# Picking one crystal from crystals that contain phosphorus by its effective electron mass

Goal: find which of 9 crystals that contain phosphorus has an effective electron mass of 0.12 mₑ, within 0.02 mₑ. The effective electron mass is calculated for one candidate at a time with PBEsol in VASP.

From earlier calculations, minimum direct gap for each candidate is as follows.

| candidate | structure | minimum direct gap (eV) |
|---|---|---|
| AlGa2In3P6 | Cm | 0.94 |
| AlGa2In2P5 | Imm2 | 1.21 |
| ZrPCl | P-4m2 | 0.67 |
| AlIn4As2P3 | Cm | 0.56 |
| Ga2In3P5 | C2 | 0.97 |
| Ca3P2 | P-3m1 | 1.65 |
| K4BeP2 | R-3m | 1.22 |
| AlIn4As2P3 | R3m | 0.35 |
| Mg2Be4P3N | Cm | 0.55 |

Among crystals that contain phosphorus, a larger minimum direct gap has mostly gone with a larger effective electron mass in earlier results, so that guides which candidate to try.

1. The first candidate is Ga2In3P5. Its effective electron mass comes out as 0.07 mₑ.
2. To raise the result, the next crystal has a larger minimum direct gap: AlGa2In2P5, at 1.21 eV. Its calculation gives 0.13 mₑ.

That matches the target of 0.12 mₑ within the tolerance. Search done after two runs.